Screening crystals that contain germanium by mean nearest-neighbour distance: a guide for beginners

In this example we have 11 crystals that contain germanium and want to find one whose mean nearest-neighbour distance is 2.77 Å, within 0.04 Å. The mean nearest-neighbour distance is calculated for one candidate at a time, using r2SCAN-L in VASP. The table below gives the mean atomic mass of each candidate, a value we already know before the search begins.

```
candidate   structure  mean atomic mass (u)
TaNbGe         I4/mmm                115.50
MgGeO3           Cmcm                 28.99
Ge3Sn           Fm-3m                 84.15
PtGe2            Pnnm                113.45
HfTaGe         I4/mmm                144.02
Si3GeO8          Cmmm                 23.74
W2SiGe3          Amm2                102.28
RuGe2          I4/mcm                 82.11
MgZnGe2As4        I-4                 66.83
Ti2SiGeO8       I-4m2                 27.04
GePbP2          I-42d                 85.44
```

We can let earlier results guide the search. Among crystals that contain germanium, those with a higher mean atomic mass have mostly also shown a larger mean nearest-neighbour distance.

A first calculation for RuGe2 gives 2.56 Å. To bring the value up toward the target, we pick a crystal with a higher mean atomic mass, namely W2SiGe3 with 102.28 u. It yields 2.65 Å. From a linear estimate based on the last two results, the target lies at a mean atomic mass of about 129.17 u. Among those left, TaNbGe is nearest (115.50 u) and gives 2.68 Å. That falls short of the target, so we move to a higher mean atomic mass and calculate HfTaGe (144.02 u). The result is 2.75 Å. With this result we have found the crystal we were after, and no further calculations are needed. In total, the search for 2.77 Å took four runs.